The question is which share of Rh replaced by Pt gives Rh (fcc) a lattice parameter a of 3.7758 Å, within 0.0070 Å. Runs at several settings with PET-OMAD-S in UPET answer it. For reference, the available settings are 0, 37.5, 62.5, 75 and 100 %, and no others.

The first run, at 62.5 %, gives 3.8618 Å. The value is above the target, and a single run cannot tell the direction, so we try 100 % next. The result is 3.9146 Å. A straight line through the last two runs reaches the target at about 1 %. The nearest available setting is 0 %, which gives 3.7777 Å. That is close enough to the target of 3.7758 Å, and the search stops here.